# Tuning the volume per atom of ZrSiC2 (P6_3mc) by strain along [0001] under uniaxial stress

The question is which strain along [0001] under uniaxial stress gives ZrSiC2 (P6_3mc) a volume per atom of 13.065 Å³, allowing a deviation of 0.006 Å³. I answer it with Quantum ESPRESSO 7.5, at the PBEsol level. The available settings are limited to -1, -0.5, 0, +0.5 and +1 %. No other settings can be run.

A first calculation at +0.5 % yields 13.132 Å³.

The value so far is too high. Since stretching a crystal usually gives it more volume, I move to 0 %, which gives 13.099 Å³.

On a straight line through the last two runs the target lies at about −0.52 %, so I go to −0.5 %, the nearest setting on offer. It gives 13.067 Å³.

This result lies close enough to 13.065 Å³, and the search ends after three runs.